Which of 9 crystals that contain aluminium has a minimum direct gap of 1.858 eV, within 0.090 eV? The minimum direct gap is calculated with HSE06@PBE in GPAW, one candidate at a time. The geometries used here were relaxed in advance with PBEsol. The mean atomic mass of each candidate is known in advance, as the table shows:

```
candidate    structure  mean atomic mass (u)
AlIn5N6             Cm                  57.1
Al2Ga3InP6          R3                  47.0
AlAgTe2          I-42d                  97.5
AlF3              R-3c                  21.0
Al5InAs4P2        Pmm2                  50.9
CsAlSe2          Fd-3m                  79.5
Al3InN4           C2/m                  31.5
Y2AlN3              R3                  41.1
Al4Ga4As5P3         Pm                  53.4
```

Past calculations on crystals that contain aluminium point to a trend. A higher mean atomic mass mostly comes with a smaller minimum direct gap. This guides the choice of candidates.

We start with Al2Ga3InP6. The calculation gives 2.153 eV. The result is too high. The next pick is Al4Ga4As5P3, with a higher mean atomic mass of 53.4 u. It returns 1.859 eV. This crystal is the one the search was looking for.